In this part I wanted to find out which of 9 crystals that contain indium has a maximum zone-centre phonon frequency without LO shift of 358.3 cm⁻¹, within 20.0 cm⁻¹. I calculated the maximum zone-centre phonon frequency without LO shift for one candidate at a time with MACE-MPA-0 in MACE. From earlier calculations, I already knew the bulk modulus of each candidate. These values are listed here:

```
candidate,structure,bulk modulus (GPa)
GaInSbAs,Pmm2,47
AlInSbP,Pmm2,60
SrInSn,P6_3/mmc,35
In2NiCu2Au,P3m1,111
Al2In2S3O3,R3,87
ScIn3Cu4O8,P2/m,112
In3Ag5O4,C2/m,32
In4CuAg,I422,54
AlIn3Cu4O8,P2/m,126
```

Among crystals that contain indium, a higher bulk modulus mostly goes with a higher maximum zone-centre phonon frequency without LO shift, according to earlier results. This helped me decide which candidate to try. I began the search with Al2In2S3O3 and obtained 519.4 cm⁻¹. Since the result was above the target, I moved to a lower bulk modulus and tried AlInSbP (60 GPa), which gave 360.1 cm⁻¹. I took this crystal as the answer, having made two runs.